Finding the wanted volume per atom among crystals that contain gallium

You want to know which of 11 crystals that contain gallium comes to a volume per atom of 27.027 Å³, give or take 0.600 Å³. I work through them one at a time with PBEsol+D3 in SIESTA. The table below lists the mean atomic mass of each candidate, which is already known.

| candidate | structure | mean atomic mass (u) |
|---|---|---|
| Ga2SeS | P6_3mc | 63 |
| GaInSbP | I-4m2 | 84 |
| Ga3In2As5 | I-4m2 | 81 |
| Ga3AlN4 | P3m1 | 37 |
| Ga3In2P5 | I-4m2 | 59 |
| Ga3AlAs4 | P-4m2 | 67 |
| Ga4TeSe2S | P3m1 | 75 |
| Ga3InAs4 | P-43m | 78 |
| Ga3In2N5 | I-4m2 | 51 |
| GaIn3Sb3P | Pmm2 | 101 |
| Ga4Se3S | R3m | 68 |

For crystals that contain gallium, earlier results show the mean atomic mass and the volume per atom mostly rising together. I use this to pick the next candidate.

I start with Ga4Se3S, which gives 23.481 Å³. The result falls short, so a crystal with a higher mean atomic mass comes next. For Ga3In2As5 (81 u) I get 24.872 Å³. From the last two results, a straight line gives about 101 u for the mean atomic mass. I take GaIn3Sb3P (101 u), the nearest candidate left, and get 30.603 Å³. The linear estimate from the last two results points to a mean atomic mass of about 89 u. GaInSbP is nearest among those left, with 84 u, and comes out at 26.919 Å³. That is within the tolerance, so this is the crystal the search was for.